### Steering the volume per atom of TiRu2Mo (P4/mmm) with the biaxial strain in the (100) plane

The goal is to find the biaxial strain in the (100) plane at which the volume per atom of TiRu2Mo (P4/mmm) comes to 14.9 Å³, give or take 0.1 Å³. The tool for this is PET-MAD-S 1.6, run in UPET. Runs were possible at a fixed set of values, namely -1.6, -0.8, 0, +0.8 and +1.6 %.

A first run at 0 % returns 14.6 Å³.

So far the value is too low. Physics tells us that stretching a crystal usually gives it more volume. That points the search toward +1.6 %. The run there gives 14.9 Å³. That is within the tolerance, so the search ends here.